I looked for the biaxial strain in its plane at which PbO (single layer) has a minimum direct gap of 2.60 eV, allowing 0.01 eV either way, and used TPSS in VASP for every run. The settings are limited to 0, +0.5, +1 and +1.5 %, so any run has to use one of them.

I began with a run at 0 % and got 2.68 eV.

My first run used a setting at one end of the available range, and its value was already too high. That left only the settings on one side, so I ran +1 % next, which gave 2.59 eV.

Since this lies within the tolerance, no further runs were needed. The search took two runs in total.

Between the runs, an interpolation puts the exact value of 2.60 eV at about +0.889 %.